This section searches 9 crystals of space group P4_2/mnm that contain phosphorus for a formation energy of -0.708 eV/atom within 0.009 eV/atom, calculating one candidate after another with PBE in VASP. For every candidate the mean atomic mass is available in advance:

```json
[
  {"candidate": "ZrCr4P2", "mean atomic mass (u)": 51.59},
  {"candidate": "CaFe4P2", "mean atomic mass (u)": 46.49},
  {"candidate": "HfNi4P2", "mean atomic mass (u)": 67.89},
  {"candidate": "TmFe4P2", "mean atomic mass (u)": 64.89},
  {"candidate": "SmV4P2", "mean atomic mass (u)": 59.44},
  {"candidate": "DyMn4P2", "mean atomic mass (u)": 63.46},
  {"candidate": "LuNi4P2", "mean atomic mass (u)": 67.38},
  {"candidate": "ZrMn4P2", "mean atomic mass (u)": 53.27},
  {"candidate": "DyNi4P2", "mean atomic mass (u)": 65.60}
]
```

Earlier results for crystals of space group P4_2/mnm that contain phosphorus show that those with a higher mean atomic mass mostly have a lower formation energy. This guides the choice of the next candidate.

Calculation begins with CaFe4P2, which gives -0.537 eV/atom. The value is above the target, which calls for a higher mean atomic mass. DyMn4P2, at 63.46 u, gives -0.700 eV/atom. This is the crystal sought. The search is complete after two runs.